Among 8 crystals of space group R-3m, a crystal with a band gap of 1.39 eV, to within 0.08 eV, was sought. Candidates were calculated one after another with AM05, using VASP. Structural relaxation had been carried out separately, with PBE, prior to these calculations. The table below gives the known mean atomic mass of each candidate.

```
candidate	mean atomic mass (u)
Al3In2N5	38
LiScF4	21
Si3Ge3N8	30
TiVC2	31
TaMoN2	76
NiPd	83
Sc8AlGaN10	30
HfTaV4	94
```

In earlier results for crystals of space group R-3m, crystals whose mean atomic mass was higher mostly had a smaller band gap. Candidates were chosen with this in mind.

LiScF4 was calculated first, and its band gap was found to be 5.93 eV. To lower the result, a candidate with a higher mean atomic mass was selected, namely NiPd (83 u). It gave 0.00 eV. By a linear estimate from the two latest results, the target corresponds to a mean atomic mass of about 68 u. The closest remaining candidate, TaMoN2 at 76 u, yielded 0.00 eV. The value lay below the target, so the search moved to a lower mean atomic mass. For Al3In2N5, with 38 u, the calculation gave 2.07 eV. The search, which comprised four runs in total, did not produce the wanted crystal. Its guiding rule and the results obtained up to that point required a mean atomic mass from 38 u to 76 u, and no remaining candidate met this condition. The nearest result, 2.07 eV, belonged to Al3In2N5.